A target Debye temperature among crystals of space group Cmm2

We have 12 crystals of space group Cmm2 and want one with a Debye temperature of 401.6 K, give or take 7.0 K. The Debye temperature is obtained from PET-OMat-S calculations in UPET 0.3.1, for one candidate after another.

For reference, the table below lists the volume per atom of every candidate, taken from earlier calculations.

```
candidate     volume per atom (Å³)
Mg3Zn3Cd2Se8                  26.3
TiTaW2                        16.8
Mg3CdSe2S2                    25.7
Al2Ga2SbAs3                   25.2
TiTa2NbO8                     11.8
Mg3Zn3Cd2S8                   22.7
ZrFe3Mo3Sn6                   18.4
Ni5Ir3                        12.3
Mg3Zn3Cd2Te8                  33.0
Co5Ir3                        12.3
W3Mo5                         15.9
Al2Ga2Sb3P                    27.6
```

In earlier results for crystals of space group Cmm2, candidates with a larger volume per atom have mostly had a lower Debye temperature, which points the search in a useful direction. We start with ZrFe3Mo3Sn6, whose Debye temperature comes out as 347.8 K. The value is below the target, so we turn to a crystal with a smaller volume per atom. For W3Mo5, at 15.9 Å³, the result is 399.6 K. That matches 401.6 K within the tolerance, so this crystal is the one sought, found after two runs.